Among 13 crystals that contain oxygen, we look for one with an effective electron mass within 0.04 mₑ of 0.30 mₑ. Calculations with PBE in VASP are run for one candidate at a time. The table below lists the band gap of every candidate, taken from earlier calculations.

| candidate | structure | band gap (eV) |
|---|---|---|
| MgHfO3 | C2/m | 3.785 |
| Hf2SiGeO8 | Cmm2 | 2.606 |
| HfSn3O8 | R-3m | 1.885 |
| LiCdAsO4 | I-4 | 2.556 |
| Mg5HgO6 | P2/m | 1.415 |
| YScBi2O6 | P3m1 | 1.944 |
| KLaSn2O6 | I-42m | 1.386 |
| Mg4HgO5 | R-3m | 1.222 |
| CaZrO3 | Cm | 3.090 |
| Hf3TiO8 | I-42m | 3.346 |
| Cs3Na3Br2O2 | Fmmm | 0.959 |
| YAl3O6 | C2/m | 4.418 |
| TiO2 | P3_221 | 3.328 |

For crystals that contain oxygen, earlier results show that band gap and effective electron mass mostly rise together: a larger band gap usually means a larger effective electron mass. The choice follows from this.

Our first choice is CaZrO3, and its effective electron mass is 1.19 mₑ. This is too high, so the next candidate should have a smaller band gap: HfSn3O8, with 1.885 eV. It gives 0.36 mₑ. Since the value is too high, we choose KLaSn2O6, whose band gap is smaller, at 1.386 eV. Its result is 0.31 mₑ. This crystal meets the target of 0.30 mₑ within the tolerance, so it is the one we wanted.